**Search over pressure for a target density of Zr2TiPb3O9 (Amm2)**

Target: a density of 8.07 g/cm³ (tolerance 0.02 g/cm³) for Zr2TiPb3O9 (Amm2), to be reached by adjusting the pressure. Method PET-MAD-S 1.6, code UPET. Calculations are limited to 0, 2, 4 and 6 GPa.

At 2 GPa, the result is 8.03 g/cm³. Because pressure raises the density, a value that is too low calls for a move toward 6 GPa. That run gives 8.25 g/cm³.

With the target between the values at 2 GPa and 6 GPa, the next setting is 4 GPa, which lies between the two. The result is 8.15 g/cm³. The search ends without a match. Interpolating linearly between 2 GPa and 4 GPa puts 8.07 g/cm³ near 2.7 GPa, but no available setting lies there. 2 GPa comes closest, at 8.03 g/cm³.